The task is to find the pressure at which the minimum direct gap of Ga4In4Se7S (P3m1) reaches 1.29 eV, within 0.02 eV, using HSE06@PBE calculations in GPAW. Before these calculations, all structures were relaxed with PBE+D3(BJ). The available settings were limited to 0, 2, 4 and 8 GPa.

With the setting at 0 GPa, the first result is 1.11 eV. A value below the target came from the very first run, which used an extreme setting. Only the settings on the opposite side are left, and 4 GPa is tried next, giving 1.30 eV. That result lies close enough to 1.29 eV, so no further run is needed. For exactly 1.29 eV, interpolation between the runs gives about 3.79 GPa.